# Finding a crystal with a given maximum zone-centre phonon frequency without LO shift among crystals that contain scandium

We want to find, among 14 crystals that contain scandium, one with a maximum zone-centre phonon frequency without LO shift of 232 cm⁻¹, give or take 20 cm⁻¹. Candidates are calculated one after another with PET-MAD-S 1.6 in UPET. Below, each candidate is listed with its known mean atomic mass.

```
candidate    structure  mean atomic mass (u)
ScBSe3            R-3c                  58.5
ScGaN2            P3m1                  35.7
Sc2In2P3F3          C2                  46.9
MgSc2S4         spinel                  34.6
YSc3Al2N6           Cm                  30.1
ScAs         rock salt                  59.9
ScHfH4            R-3m                  37.9
ScPb2PTe6        Fm-3m                 125.6
Sc6GaBiC2       P4/mmm                  57.2
Sc3AgAs2Te2      P-4m2                  81.0
ScIn3N4          Pm-3m                  55.7
ScAuSe2           P3m1                 100.0
ScNbMo2           P2/m                  82.4
YSc5N6            P2/m                  33.1
```

The choice is guided by earlier results for crystals that contain scandium, in which candidates with a higher mean atomic mass mostly have a lower maximum zone-centre phonon frequency without LO shift. The search begins with ScIn3N4, giving 502 cm⁻¹. This is above the target, so we move to a crystal with a higher mean atomic mass, namely ScNbMo2 (82.4 u), which gives 290 cm⁻¹. Too high, then, so we look for a higher mean atomic mass and pick ScAuSe2 (100.0 u). The result is 293 cm⁻¹. The result for ScAuSe2 has moved away from the target, against the rule of thumb, so the mean atomic mass is clearly not all that counts. The search continues. Since the value is too high, a crystal with a higher mean atomic mass comes next. That is ScPb2PTe6, at 125.6 u, and it yields 215 cm⁻¹. This is the crystal in question, found after four runs.